**Finding the shear strain between [001] and [100] that gives GaAuGeSe4 (I-4) a chosen minimum direct gap**

At which shear strain between [001] and [100] does the minimum direct gap of GaAuGeSe4 (I-4) reach 0.547 eV, within 0.005 eV? Calculations with PBE in the unnamed plane-wave code answer this. The choice is limited to 0, +2.25, +4.5 and +6.75 %, since runs are possible only there.

A first run at 0 % yields 0.560 eV. At the first setting, which lies at one end of those available, the value is too high. It follows that the next candidate is +2.25 %. This run gives 0.546 eV. This is within the tolerance, so the search ends after two runs. Between the runs, exactly 0.547 eV corresponds to about +2.09 %.